The task is to find, among 10 crystals that contain selenium, a crystal whose band gap is 0.68 eV. A deviation of 0.10 eV is allowed. The calculations use RPBE in Elk, one crystal after another. The structures used here come from an earlier relaxation with PBE. Each candidate comes with a known mean atomic mass, shown in the table.

| candidate | structure | mean atomic mass (u) |
|---|---|---|
| KNa3Se2 | P-4m2 | 44 |
| HgCdSe2 | P3m1 | 118 |
| Na2Se | antifluorite | 42 |
| K3NaSe2 | P-4m2 | 50 |
| ZrHfSe4 | P-4m2 | 98 |
| GaInTeSe | P4/mmm | 98 |
| MnSe | wurtzite | 67 |
| CdSe | wurtzite | 96 |
| Mg2SeS | P-4m2 | 40 |
| MgSe | wurtzite | 52 |

Among crystals that contain selenium, a higher mean atomic mass mostly goes with a smaller band gap. This is known from earlier results, and it guides our choice.

1. We start with Na2Se. The result is 2.22 eV.
2. Too high. We move to a higher mean atomic mass and choose CdSe (96 u). This gives 0.70 eV.

This crystal meets the target of 0.68 eV. We stop after two runs.